Identifying a crystal with a specified formation energy among crystals that contain molybdenum

The task is to identify, among 11 crystals that contain molybdenum, one with a formation energy of -1.426 eV/atom within 0.050 eV/atom. Calculations with PET-MAD-S 1.6 in UPET are carried out for one candidate at a time. Earlier calculations provide the volume per atom for every candidate, as set out in the following table.

| candidate | structure | volume per atom (Å³) |
|---|---|---|
| Ti2MoN3 | P-3m1 | 9.64 |
| NbMoCN | R3m | 10.83 |
| W4MoN5 | P-6m2 | 10.12 |
| Ta2MoC3 | C2/m | 10.83 |
| WMoSiC | P3m1 | 12.49 |
| Ru2MoCN2 | P3m1 | 10.37 |
| TiMoN2 | P-3m1 | 9.90 |
| ScNbMo2 | P2/m | 17.35 |
| Mo2PN | P-6m2 | 12.09 |
| W2MoN3 | R3 | 11.85 |
| W2Mo2Si7Ge | P4mm | 13.52 |

The choice among the candidates draws on earlier results for crystals that contain molybdenum, in which those with a larger volume per atom mostly also have a higher formation energy. The first candidate is Ta2MoC3, whose formation energy comes out as -0.476 eV/atom. As the value is too high, the search moved to a smaller volume per atom, taking Ti2MoN3 (9.64 Å³). The outcome was -1.411 eV/atom. As this agrees with the target of -1.426 eV/atom, the crystal in question is the one sought, found after two runs.